At which biaxial strain in its plane does the maximum atomic spin moment of VSn2Se6 (single layer) come to 1.09 μB, within a tolerance of 0.01 μB? This is established through calculations with PBE using GPAW. The set of permitted settings comprises 0, +0.75, +1.5 and +3 % and nothing beyond these.

A first calculation is carried out at +3 % and returns 0.98 μB. Because the initial run employed an extreme setting and its result fell short of the target, the search can continue in one direction only. The setting +0.75 % is taken next and yields 1.05 μB. A straight line fitted to the last two values meets the target at approximately -0.54 %. The run at 0 %, the setting closest to this estimate, returns 1.09 μB. The value falls within the accepted tolerance, which brings the search to an end after three runs.